The question is this. At what biaxial strain in the (110) plane does the density of C (Ia-3) reach 3.546 g/cm³, within 0.010 g/cm³? We answer it with SevenNet-l3i5+D3(BJ) calculations in SevenNet. Only a fixed set of settings is allowed: -2.4, -1.2, 0, +1.2 and +2.4 %.

We start at −1.2 %. The result is 3.695 g/cm³.

The current value is too high. It is known that stretching a crystal usually lowers its density. This points towards 0 %, which gives 3.618 g/cm³.

Fit a straight line to the last two points. It meets the target at about +1.1 %. So the next run is at +1.2 %, the nearest setting, and gives 3.545 g/cm³.

That is close enough to 3.546 g/cm³. The search stops after three runs.